### TiSiO4 (Cmmm): finding the biaxial strain in the (001) plane that gives a chosen maximum zone-centre phonon frequency without LO shift

This section determines the biaxial strain in the (001) plane at which TiSiO4 (Cmmm) attains a maximum zone-centre phonon frequency without LO shift of 796.94 cm⁻¹, with a tolerance of 4.00 cm⁻¹. All runs use PBE in CP2K. Only the settings -2, -1, 0, +1 and +2 % can be computed.

The search starts at 0 %, where the value is 832.87 cm⁻¹. The result lies above the target. A single run cannot reveal the trend, so the next run is at +2 %. The value there is 796.72 cm⁻¹. The tolerance is satisfied. The search therefore ends. By interpolation, a value of precisely 796.94 cm⁻¹ corresponds to about +1.99 %.